## Finding a target density of states near the Fermi level among crystals of space group Fm-3m

I want to find which of 8 crystals of space group Fm-3m has a density of states near the Fermi level of 0.67 states/eV per atom, within 0.01 states/eV per atom. I calculate the density of states near the Fermi level for one candidate at a time with TM in VASP 6.6.1.

From earlier calculations I already have the mean nearest-neighbour distance of each candidate:

```
candidate  mean nearest-neighbour distance (Å)
Ba2ScHfO6                               2.2527
Ba2FePbO6                               2.1404
AlMo3                                   2.7053
AlFe3                                   2.4594
Ba2ScSnO6                               2.2486
Ba2ScZrO6                               2.2704
AlOs3                                   2.6264
Rb2WCl6                                 2.6149
```

For crystals of space group Fm-3m, earlier results suggest that when the mean nearest-neighbour distance is larger, the density of states near the Fermi level is mostly higher as well. That guides my next pick.

For AlOs3, the first candidate, the result is 1.02 states/eV per atom. That is too high, so next is a crystal with a smaller mean nearest-neighbour distance: AlFe3, at 2.4594 Å. It gives 0.87 states/eV per atom. The linear estimate from the last two results is a mean nearest-neighbour distance of about 2.2367 Å. The closest remaining candidate is Ba2ScSnO6, at 2.2486 Å, which gives 0.79 states/eV per atom. Above target. Next candidate: Ba2FePbO6, mean nearest-neighbour distance 2.1404 Å, which is smaller. It gives 0.11 states/eV per atom. I am closing this search without a match. Going by the results so far and the rule I used to pick candidates, the crystal I want should have a mean nearest-neighbour distance between 2.1404 Å and 2.2486 Å, but none of the untried candidates falls in that range. The closest I got, after four runs, was 0.79 states/eV per atom, for Ba2ScSnO6.